Target: minimum direct gap of RbCl (rock salt) equal to 5.993 eV ± 0.004 eV, varying the thickness of a film with (001) faces. Method: HSE06, run in Quantum ESPRESSO. Structures: relaxed with PBEsol prior to these calculations. Runs can be performed at 6.5, 9.8, 13.1 and 16.4 Å, and at no other setting.

The search begins at 16.4 Å, where the value obtained is 6.007 eV. With 13.1 Å, the next run gives 5.992 eV. This setting was chosen because the first run, made at the outermost available setting, gave a value above the target, which leaves settings on one side only. The tolerance is met, and no further runs are needed. The search took two runs.